Our goal is a crystal with an elastic constant C12 of 116.13 GPa, within 3.00 GPa, chosen from 8 crystals that contain germanium. The calculations use WC in GPAW 26.7.0, and we run them for one candidate at a time. Earlier calculations give us the volume per atom of every candidate. These values are collected in the following table.

```
candidate     structure  volume per atom (Å³)
BaGe2PbO6         Fm-3m                11.725
GeSn        zinc blende                28.561
TaGe          rock salt                17.697
Si3Ge             P-4m2                20.738
SrGe2PbO6         Fm-3m                11.244
SiGe        zinc blende                21.436
HfNiGe     half-Heusler                16.290
Mg2Ge      antifluorite                21.578
```

Earlier results for crystals that contain germanium show that those with a larger volume per atom mostly have a lower elastic constant C12. We can use this to guide our choice among the candidates.

1. The first candidate is SrGe2PbO6. Its elastic constant C12 comes out as 120.35 GPa.
2. To bring the value down, a crystal with a larger volume per atom is needed. BaGe2PbO6, with a volume per atom of 11.725 Å³, gives 114.99 GPa.

We can stop here: this crystal meets the target of 116.13 GPa.